This protocol describes a search for the biaxial strain in the (010) plane at which the density of AuTeI (P2_1/c) equals 7.69 g/cm³ within 0.02 g/cm³. All runs use PBE+D3(BJ) in VASP 6.6.1. Keep in mind that calculations are possible at -3, -1.5, 0, +1.5 and +3 % and at no other settings.

We begin with 0 %, which yields 7.89 g/cm³. Known from physics: stretching a crystal usually lowers its density. With the current value too high, the search moves to +1.5 % and obtains 7.79 g/cm³.

A straight line through the last two runs reaches the target at about +3.0 %. The nearest available setting is +3 %, which gives 7.69 g/cm³. This lies within the tolerance around the target of 7.69 g/cm³, so the search ends after three runs.

For reference, all runs are collected in the following table in the order they were carried out.

| strain (%) | density (g/cm³) |
|---|---|
| 0 | 7.89 |
| 1.5 | 7.79 |
| 3 | 7.69 |